Search among crystals of space group C222_1 for a prescribed formation energy

Among 12 crystals of space group C222_1, one with a formation energy of -2.568 eV/atom, within 0.100 eV/atom, is sought. The formation energy is calculated for one candidate at a time at the MACE-MPA-0 level with MACE. The following table lists the candidates together with their volume per atom, taken from earlier calculations.

| candidate | volume per atom (Å³) |
|---|---|
| Na2MgSiO4 | 13.42 |
| Si2Ge3Pb | 24.57 |
| AlPO4 | 16.05 |
| Ga3Sb2P | 26.31 |
| GeSn3C2 | 20.07 |
| SiO2 | 15.80 |
| AlGaBN3 | 9.11 |
| GaIn2P3 | 24.69 |
| Ga2InP3 | 22.79 |
| Sc3TaO7 | 11.98 |
| AlGaBP3 | 17.44 |
| GeO2 | 17.29 |

Among crystals of space group C222_1, a higher formation energy has mostly been found together with a larger volume per atom in earlier work. The selection is guided accordingly.

1. Si2Ge3Pb is calculated first and gives 0.165 eV/atom.
2. The result lies above the target, and the next candidate is therefore Na2MgSiO4, whose volume per atom is smaller at 13.42 Å³. A value of -2.593 eV/atom is obtained.

This crystal is therefore the one sought, and the search was ended after two runs.